This search looks for a crystal with a bulk modulus of 72.86 GPa, within 4.00 GPa, among 14 crystals of four elements. Each candidate is calculated separately with WC as implemented in SIESTA. For each candidate, the volume per atom from earlier calculations is given in the following table.

| candidate | structure | volume per atom (Å³) |
|---|---|---|
| LiAgSnSb2 | P-4m2 | 27.59 |
| K2TaBiO6 | Fm-3m | 13.81 |
| CsHfTlF6 | P3m1 | 17.45 |
| MgHgPb2As4 | I-4 | 30.07 |
| HfTiPb2O6 | Amm2 | 13.35 |
| Ca6SbAsN2 | Fm-3m | 21.60 |
| Ti2SnPbO6 | I4mm | 12.72 |
| CsPbBr2Cl | P4/mmm | 39.31 |
| CaCdPF | P4/nmm | 17.79 |
| AlIn2SbAs2 | Imm2 | 28.84 |
| ZnAlPSe | R3m | 21.74 |
| Ga3CuP2Te2 | P-4m2 | 23.84 |
| NaLiCu2Se2 | P4mm | 17.58 |
| SrCa2PbO | P4/mmm | 23.84 |

Among crystals of four elements, a larger volume per atom has in earlier results mostly gone with a lower bulk modulus, and the choice is made accordingly. The first calculation, for MgHgPb2As4, gives 45.32 GPa. As the result lies below the target, Ga3CuP2Te2 is chosen next for its smaller volume per atom of 23.84 Å³. It yields 67.41 GPa. A straight line through the last two results places the target at a volume per atom of about 22.30 Å³. Of the remaining candidates, ZnAlPSe comes closest, at 21.74 Å³, and gives 73.17 GPa. This meets the target within the tolerance, and the crystal sought is thus identified.